Which of 14 crystals of three elements has a band gap of 0.586 eV, within 0.100 eV? The band gap is calculated with HSE06 in PySCF, one candidate at a time. A separate method, r2SCAN, was used to relax the structures first. Before any calculation, the mean atomic mass of every candidate is at hand:

\begin{tabular}{lrr}
\hline
candidate & structure & mean atomic mass (u) \\
\hline
AlGa3Sb4 & Amm2 & 90 \\
K2AgP & Cmcm & 54 \\
PbZrO3 & cubic perovskite & 69 \\
B2SbAs & R3m & 55 \\
Ge3Te2Se & P-3m1 & 92 \\
CsCu3S2 & P-3m1 & 65 \\
K2PdCl4 & P4/mmm & 47 \\
Hg2SeS & P3m1 & 128 \\
CsClO3 & R3m & 43 \\
GaInSb2 & P3m1 & 107 \\
Si5Ge2Sn & Amm2 & 51 \\
Cd2TeSe & P3m1 & 108 \\
Pb2SeS & P-4m2 & 131 \\
Sn3PbSe4 & Pm-3m & 110 \\
\hline
\end{tabular}

The choice of candidates draws on a trend seen in crystals of three elements. There, a higher mean atomic mass mostly goes with a smaller band gap.

The search opens with Si5Ge2Sn. Its band gap is 0.736 eV.

That is too high, so the next candidate should have a higher mean atomic mass. The choice is K2AgP, whose mean atomic mass is 54 u. It gives 1.649 eV.

Against expectation, the result for K2AgP drifts away from the target. So the mean atomic mass is only part of the picture. The search carries on. To bring the value down to the target, we chose a crystal with a higher mean atomic mass, namely PbZrO3 at 69 u. The result is 3.412 eV.

The result for PbZrO3 moved away from the target, against the rule of thumb. So the mean atomic mass is not all that counts. The search goes on. With the result above the target, we chose Sn3PbSe4, which had a higher mean atomic mass at 110 u, and got 0.000 eV.

The last two results define a straight line. It reaches the target at a mean atomic mass of roughly 103 u. GaInSb2, at 107 u, is the nearest candidate left, and it gives 0.000 eV.

This is below the target. A candidate with a lower mean atomic mass should help, and Ge3Te2Se has one, at 92 u. Its result is 0.530 eV.

This crystal is the one the search was looking for.